Tuning the Debye temperature of YNiSb (half-Heusler) by share of Ni replaced by Pt

We searched for the share of Ni replaced by Pt that brings the Debye temperature of YNiSb (half-Heusler) to 311 K within 4 K, calculating each setting with PBE in the unnamed code. Calculations are available only at 0, 25, 50, 75 and 100 %, so the answer is limited to these settings.

We started at 50 %, which gives 290 K. Since the value is too low and one run cannot tell which way to go, we checked 0 % as well and found 337 K. From a straight line through the two latest points, the target should lie at about 28 %. The closest setting, 25 %, gives 310 K. The result falls within the tolerance, so no further runs are needed. In total the search took three runs.